Goal: a density of 12.12 g/cm³ for Ru (hcp), within 0.02 g/cm³, set by biaxial strain in the (10-10) plane. All runs are r2SCAN calculations in GPAW 26.7.0. Permitted settings for the runs are 0, +0.75, +1.5 and +2.25 %. Intermediate values are not available.

A first calculation at 0 % yields 12.39 g/cm³. The current value is too high, and stretching a crystal usually lowers its density. The search therefore moves to +0.75 %. The result there is 12.26 g/cm³.

From a straight line through the last two points, the target lies near +1.56 %. At +1.5 %, the nearest setting, the result is 12.13 g/cm³. This is close enough to 12.12 g/cm³. The search is complete.

Below, the runs appear in the order in which they were made, with their results.

```
strain (%)  density (g/cm³)
0                     12.39
0.75                  12.26
1.5                   12.13
```